The question here is at which share of B replaced by Al the maximum zone-centre vibration frequency of BN (zinc blende) reaches 772.1 cm⁻¹, within 20.0 cm⁻¹, and we answer it with PET-OMAD-S calculations in UPET 0.3.1. Only the settings 0, 25, 50, 75 and 100 % are available for runs, so the search is limited to these.

The first run, at 0 %, gives 1118.3 cm⁻¹. Since the extreme setting we began with gave a value that was too high, the search could only proceed in one direction. Running 25 % next gave 1035.0 cm⁻¹. Since the last run approached the target without reaching it, we move on to 75 % and obtain 773.4 cm⁻¹. That is close enough to the target of 772.1 cm⁻¹, and no further runs are needed.

For reference, all of these runs are collected here in the order in which they were made.

| share replaced (%) | max. vibration at Γ (cm⁻¹) |
|---|---|
| 0 | 1118.3 |
| 25 | 1035.0 |
| 75 | 773.4 |